Search over pressure for GaSb (zinc blende): the width of the top valence band should come to 3.91 eV within 0.04 eV. Calculations: r2SCAN, the unnamed code. The available settings are -2, -1, 0, 0.3, 0.7, 1.5, 3, 5, 7.5 and 10 GPa, and no runs can be made at other values.

At 0 GPa the calculation gives 3.21 eV. Too low. One run does not show which way to go, so a second run is made at 3 GPa: 3.45 eV. Continuing in the same direction to 5 GPa gives 3.59 eV. A straight line through the last two runs reaches the target at about 9.57 GPa. Nearest available setting: 10 GPa, giving 3.89 eV. This meets the target within the tolerance, and no further runs are needed.